The aim is to find the share of Cd replaced by Ga giving NaCd3 (Fm-3m) a mean nearest-neighbour distance of 3.119 Å, accurate to 0.007 Å. Each run is a MACE-MPA-0 calculation in MACE 0.3.16. The runs are restricted to 0, 33.3, 66.7 and 100 %. No other settings can be used.

We start at 100 %, which gives 2.982 Å. The first run used the setting at one end of the range, and its value came out too low. That leaves only the settings on one side, so 66.7 % is tried next. It gives 3.041 Å. From a straight line through the last two runs, the target should lie near 23 %. A run at 33.3 %, the nearest setting on offer, gives 3.086 Å. The linear estimate based on the last two results is about 9 %, so the next run is at 0 %, the nearest available setting. It gives 3.117 Å. That is within the tolerance, and the search is complete.

Here is the full list of runs from this section, in the order they were run.

```
share replaced (%)	mean nearest-neighbour distance (Å)
100	2.982
66.7	3.041
33.3	3.086
0	3.117
```